### Finding the biaxial strain in the (0001) plane that gives Fe5Si3 (P6_3/mcm) a chosen in-plane stress

We want to find the biaxial strain in the (0001) plane at which the in-plane stress of Fe5Si3 (P6_3/mcm) reaches 6.081 GPa, within 0.800 GPa. To answer this, we run PBE calculations in Quantum ESPRESSO 7.5. Calculations can be run only at the settings -2, -1, +1 and +2 %.

We begin at -2 %, which gives -8.945 GPa. We know that more stretching needs more tensile stress. With the current value too low, this points to -1 % as the next setting, and the run there gives -4.030 GPa. If we draw a straight line through the last two results, it meets the target near +1.1 %. We therefore run at +1 %, the closest available setting, and obtain 3.832 GPa. A linear estimate from the last two runs points to about +1.6 %. The nearest setting we can use is +2 %, and it gives 7.617 GPa. Since the neighbouring settings +1 % and +2 % give results on either side of the target of 6.081 GPa, and both fall outside the tolerance, the search cannot succeed with the settings available. The nearer result belongs to +2 %, at 7.617 GPa. Linear interpolation between the two suggests a setting of about +1.6 %.